The task is to find, among 12 crystals of space group P6/mmm, a crystal whose Young's modulus is 423.18 GPa to within 20.00 GPa. Candidates are computed one by one with PBEsol in VASP 6.6.1. For reference, the table below lists the formation energy of every candidate, taken from earlier calculations.

```
candidate  formation energy (eV/atom)
LaCu5                          -0.133
TiB2                           -1.125
NiSn                           -0.284
SrIn2                          -0.445
ZrB2                           -1.082
Y3ZrB8                         -0.727
BaPd5                          -0.318
In2Ni3Ag                        0.033
YSc3B8                         -0.800
LaAl3Ag2                       -0.412
SrHfCu10                        0.005
HfB2                           -1.095
```

For crystals of space group P6/mmm, previous results suggest that the Young's modulus is mostly lower where the formation energy is higher. The choice is guided by this.

For the first candidate, LaAl3Ag2, the calculation gives 136.97 GPa. The value is below the target, so we turn to a crystal with a lower formation energy. For HfB2, at -1.095 eV/atom, the result is 584.03 GPa. From a straight line through the last two results, the target should lie at a formation energy of about -0.849 eV/atom. Among the remaining crystals, YSc3B8 is closest with -0.800 eV/atom. Its result is 423.96 GPa. Since the result lies within the tolerance, this is the crystal sought and no further candidates need checking.